### Finding the share of Se replaced by S that gives Cd4TeSe3 (Cm) a target density

The aim is to find the share of Se replaced by S at which Cd4TeSe3 (Cm) has a density of 5.7 g/cm³ (tolerance 0.1 g/cm³). Calculations were run with PBEsol in VASP. The available settings are limited to 0, 33.3, 66.7 and 100 %.

Run 1 is at 100 % and gives 5.2 g/cm³.

An undershoot at the very first run, which used the outermost setting, leaves a single direction open. Moving one step in that direction, to 33.3 %, gives 5.5 g/cm³.

The change was in the right sense but insufficient, so 0 % is tried, with a result of 5.7 g/cm³.

The result falls within the tolerance, which completes the search.